This search looks for the pressure at which the density of states near the Fermi level of Cs2TlNiF6 (Fm-3m) equals 0.182 states/eV per atom, to within 0.004 states/eV per atom. All runs are done with LDA in VASP. A run can be set up at 0, 5, 10 and 15 GPa, but not at any other setting.

The search starts at 10 GPa. The result is 0.157 states/eV per atom. The result is too low, but a single run does not show the direction. The next run, at 0 GPa, gives 0.228 states/eV per atom. Drawing a straight line through the last two results puts the target near 6.5 GPa. The next run is at 5 GPa, the nearest setting available, and gives 0.183 states/eV per atom. This result is close enough to the target, so no further run is needed.